### Setting strain along [110] under uniaxial stress so that Hf2TiSiO8 (I-4m2) has the wanted uniaxial stress

At which strain along [110] under uniaxial stress does the uniaxial stress of Hf2TiSiO8 (I-4m2) reach -1.876 GPa, within 0.300 GPa? We answer this with PET-OMat-S calculations in UPET 0.3.1. We can only run the calculations at -2.4, -1.2, +1.2 and +2.4 %.

First setting: +1.2 %. Result: 1.774 GPa. Because more stretching needs more tensile stress and the current value is too high, the next setting to try is -2.4 %. This yields -3.406 GPa. The linear estimate from the last two runs puts the target near -1.3 %. We run at -1.2 %, the closest setting available, and get -1.703 GPa. That is within the tolerance, and the search ends after three runs.